We want to find the strain along [001] under uniaxial stress at which the mean nearest-neighbour distance of Sr2ZrTiO6 (Fm-3m) comes to 2.1642 Å, to within 0.0010 Å, and use MACE-MPA-0 calculations in MACE for this purpose. It is worth keeping in mind that the runs are limited to a fixed set of settings, namely -3, -2, -1 and 0 %.

The search begins at -1 %, where the value is 2.1562 Å. Our current result is too low. We know from physics that stretching a crystal usually moves its atoms apart. This points to 0 % as the next setting, and the calculation gives 2.1646 Å. Since this lies within the tolerance, no further runs are needed. In total the search took two runs. Interpolating between the calculated points gives about -0.05 % as the setting for exactly 2.1642 Å.